Question: at what strain along [0001] under uniaxial stress is the mean nearest-neighbour distance of GeC (P6_3mc) equal to 1.9227 Å, within 0.0030 Å? Method: r2SCAN+D3(BJ)-ATM calculations with the unnamed code. The choice is limited to -4.5, -3, -1.5 and 0 %, the only settings at which runs can be made.

A first run at 0 % gives 1.9713 Å. Because stretching a crystal usually moves its atoms apart, a value that is too high points to -1.5 %. That run gives 1.9568 Å.

A linear estimate from the last two runs points to about -5.0 %, so we run at -4.5 %, the closest setting, and get 1.9213 Å. That is close enough to the target of 1.9227 Å, and we are done after three runs.

Here are all the runs from this text, in the order they were carried out.

| strain (%) | mean nearest-neighbour distance (Å) |
|---|---|
| 0 | 1.9713 |
| -1.5 | 1.9568 |
| -4.5 | 1.9213 |